Which of these 11 crystals of four elements has a formation energy of −1.03 eV/atom, within 0.09 eV/atom? I calculate the formation energy one candidate at a time, with PBEsol in VASP 6.6.1.

I start from the mean nearest-neighbour distances calculated earlier for each candidate.

```
candidate    structure  mean nearest-neighbour distance (Å)
Nb3AlC2N2           Cm                                 2.15
MnCdSeS             Cm                                 2.42
GaPbBO4           Pnma                                 1.67
Na2HfZnO4         C2/m                                 2.17
Ga2In3As4P         R3m                                 2.51
AlGaCu2S4        I-42m                                 2.27
TiW3CN3           P3m1                                 2.15
AlNiCuPt          P4mm                                 2.49
La2MnNiO6        Fm-3m                                 2.05
La2CdSnO6       P2_1/c                                 2.15
Ta3AlCo6Ir2         Cm                                 2.41
```

Previous results for crystals of four elements link mean nearest-neighbour distance and formation energy. Those with a larger mean nearest-neighbour distance mostly have a higher formation energy, and I choose on that basis.

First candidate: Ga2In3As4P. Result: −0.22 eV/atom. That is above the target. Next is Na2HfZnO4, with a smaller mean nearest-neighbour distance of 2.17 Å. Result: −2.36 eV/atom. The last two results, joined by a straight line, point to a mean nearest-neighbour distance of about 2.38 Å. I pick Ta3AlCo6Ir2, at 2.41 Å, and get −0.27 eV/atom. A straight line through the last two results puts the target at a mean nearest-neighbour distance of about 2.32 Å. Of those left, AlGaCu2S4 comes nearest, at 2.27 Å. It gives −0.72 eV/atom. I made four runs in total and found nothing. Judging by those results and the search rule, the wanted mean nearest-neighbour distance lies between 2.17 Å and 2.27 Å. I have no untried candidate there. The closest I got was −0.72 eV/atom, for AlGaCu2S4.